### Searching among crystals that contain scandium for a given density

Which of 12 crystals that contain scandium has a density of 7.418 g/cm³, within 0.100 g/cm³? The density is calculated for one candidate at a time with PET-OMAD-S in UPET 0.3.1. The mean atomic mass of each candidate is already known and is listed below:

```
candidate	mean atomic mass (u)
Sc2InCuO4 (P-6m2)	41.5
ScAl2InSb4 (Pmm2)	87.6
Mg4Sc (I4/m)	28.4
ScAsS2 (C2/c)	46.0
YSc2In2N5 (Amm2)	47.8
ScZrN2 (P4/mmm)	41.0
ScNbS3 (R-3)	46.8
YScN2 (P2/m)	40.5
ScGa2B3P6 (P3m1)	33.6
ScAl2GaN4 (P-42m)	28.1
ScTe (NiAs type)	86.3
Sc4Co7Ge6 (Im-3m)	60.5
```

Earlier results for crystals that contain scandium show that those with a higher mean atomic mass mostly have a higher density. This guides the choice of the next candidate.

Starting with Sc2InCuO4, the density comes out at 5.139 g/cm³.

Too low, so Sc4Co7Ge6 is tried next, with a higher mean atomic mass of 60.5 u. Its result is 7.376 g/cm³.

This is the crystal the search was looking for, found after two runs.